Finding a crystal with a wanted effective hole mass among crystals that contain silicon

The question was which of 9 crystals that contain silicon has an effective hole mass of 1.57 mₑ, within 0.05 mₑ. The effective hole mass had to be calculated with TM in VASP for one candidate at a time.

From earlier calculations, the minimum direct gap of every candidate is already known. The values are as follows.

```
candidate  structure  minimum direct gap (eV)
Hf2SiSnO8       Immm                    2.207
SrSiAs2        I-42d                    0.769
SiGe2SnO8       Immm                    2.112
CaSiAs2        I-42d                    1.097
La2MgSiO6        R-3                    3.994
LuSiO           R-3m                    1.018
TiSi2C3         P3m1                    1.238
Li2SiTe3        Imm2                    0.360
InSiCN          P3m1                    1.584
```

Among crystals that contain silicon, a larger minimum direct gap has mostly gone together with a larger effective hole mass in earlier results, and this guided the search.

1. The search began with SiGe2SnO8, which gave 1.35 mₑ.
2. As the value was too low, I moved to Hf2SiSnO8, whose minimum direct gap of 2.207 eV is larger. It gave 1.59 mₑ.

This is the crystal sought. The search took two runs in total.